A target formation energy among crystals of four elements

Below, 13 crystals of four elements are examined one at a time until one has a formation energy within 0.0400 eV/atom of -0.9877 eV/atom. Each formation energy is calculated with PBE+D3 in SIESTA.

The mean atomic mass of each candidate is already known and is listed below.

| candidate | structure | mean atomic mass (u) |
|---|---|---|
| MgZnPF | P-6m2 | 34.91 |
| NaAgBrCl | R3m | 61.55 |
| MgZn2CdTe4 | P-4m2 | 97.23 |
| Ga3InSb3As | Amm2 | 95.52 |
| Al3InSb2As2 | Cmm2 | 73.64 |
| MgHgTeSe | R3m | 107.87 |
| Mg3HgTeS3 | Cm | 62.16 |
| AlGaIn2P4 | Cm | 56.28 |
| Mg3SiSn2N6 | P31m | 35.21 |
| K2Ag2TeSe | P4mm | 83.42 |
| Mg8As4BrCl3 | R-3m | 42.52 |
| Ga5InSb3As3 | Cm | 87.79 |
| Cs5Rb6NaO12 | Pmm2 | 58.01 |

For crystals of four elements, earlier results suggest that a higher mean atomic mass usually comes with a higher formation energy, and the search follows this.

1. For the first candidate, Cs5Rb6NaO12, the formation energy comes out as -1.2343 eV/atom.
2. Since the value falls short of the target, Al3InSb2As2 was taken next because of its higher mean atomic mass of 73.64 u. The result is -0.2657 eV/atom.
3. From a linear estimate based on the last two results, the target should lie at a mean atomic mass of roughly 61.99 u. We take Mg3HgTeS3, whose mean atomic mass of 62.16 u is nearest, and get -1.0838 eV/atom.

The search ends here without a match. Judging by the results so far and the rule that guided the search, the crystal we are looking for should have a mean atomic mass between 62.16 u and 73.64 u, but none of the candidates not yet computed falls in that range. The closest result came from Mg3HgTeS3, at -1.0838 eV/atom.